The electronic permittivity of crystals that contain germanium and the search for a target value

Which of 14 crystals that contain germanium has an electronic permittivity of 7.699, within 0.200? To answer this, candidates are calculated one after another with r2SCAN+D3(BJ)-ATM in the unnamed plane-wave code. Earlier calculations give the following values of minimum direct gap for the candidates.

\begin{tabular}{lr}
\hline
candidate & minimum direct gap (eV) \\
\hline
ZnGeO3 (R-3) & 3.4 \\
GeO2 (rutile) & 2.6 \\
SiGeSn2O8 (I-4m2) & 2.6 \\
MgGeO3 (Cmcm) & 3.8 \\
GeO2 (Pbcn) & 2.9 \\
Ti2SiGeO8 (I-4m2) & 3.2 \\
Hf3Ge3N8 (Imm2) & 1.5 \\
MgGeN2 (I-42d) & 3.2 \\
MgGeO3 (R-3) & 5.1 \\
Zr3Ge3N8 (Imm2) & 1.6 \\
CdGeO3 (R-3) & 2.5 \\
HfGeO4 (F-43m) & 5.2 \\
GeO2 (I-42d) & 4.9 \\
Sr2HfGeO6 (Fm-3m) & 5.4 \\
\hline
\end{tabular}

Earlier results for crystals that contain germanium show that those with a larger minimum direct gap mostly have a lower electronic permittivity. This was used to guide the choice of the next candidate.

1. The first calculation, for SiGeSn2O8, gives 3.806.
2. The result is below the target, so we choose a crystal with a smaller minimum direct gap, namely Hf3Ge3N8 (1.5 eV). It gives 7.770.

The search stopped here, since this crystal gives the required value within the tolerance.